This part of the data set records a search for the pressure that brings the minimum direct gap of MgZnO2 (P-4m2) to 2.24 eV, to within 0.01 eV, using calculations with PBE+D3(BJ)-ATM in the unnamed code. Runs can be carried out at 0, 5, 10 and 15 GPa and at no other settings.

Starting at 0 GPa, the value obtained is 1.97 eV. The search began at one end of the settings, where the result turned out too low. Only one direction was left open after that, and the following run, at 10 GPa, gave 2.18 eV. A straight line through the last two runs reaches the target at about 12.9 GPa. The nearest available setting is 15 GPa, and the run there gives 2.23 eV. That result lies close enough to the target of 2.24 eV, and no further runs were needed.